At which thickness of a film with (001) faces does the band gap of TiO2 (I4_1/amd) reach 1.281 eV, within 0.007 eV? This was determined with LDA calculations in CP2K. For every crystal, the structure entering these calculations had first been relaxed with PBE. Runs are restricted to 4.9, 9.7, 14.6 and 19.4 Å.

The search begins at 4.9 Å, where the result is 1.645 eV.

At the outermost setting the value already exceeded the target, which leaves settings on one side only. Of these, 14.6 Å is run next, with a result of 1.285 eV.

This lies within the tolerance, so the search ends here.